SiO2 (P4_2/mnm): finding the right share of Si replaced by Ge for a target band gap

Take SiO2 (P4_2/mnm). Which share of Si replaced by Ge gives it a band gap of 4.254 eV, to within 0.200 eV? We'll find out by running PBE in GPAW 26.7.0. Before these runs, the structures had already been relaxed, using LDA. We can't pick any setting we like. We can run at 0, 25, 50, 75 and 100 %, and only there.

First run: 75 %. Result: 2.591 eV. We're below the target. Which way to move? One run can't say. So we try 50 %, and get 3.336 eV. Put a straight line through those two points. The target sits at roughly 19 %. We run 25 %, the nearest setting, and get 4.124 eV. This one is within the tolerance. So we are finished. It took three runs.